At what biaxial strain in the (001) plane does TiV3O8 (Cm) get a density of 4.024 g/cm³, within 0.006 g/cm³? Calculations with r2SCAN in VASP answer that. The available runs are at -3.6, -2.4, -1.2 and 0 %, and computing at any other setting was not possible.

At 0 %, the first calculation comes out at 3.973 g/cm³. So far the result is too low, and stretching a crystal usually lowers its density. That points to -2.4 %, and running it gave 4.062 g/cm³. From a linear estimate through the last two runs, the target should be near -1.4 %. The closest available setting, -1.2 %, gives 4.024 g/cm³. With that, the target is met within tolerance and no further runs are needed.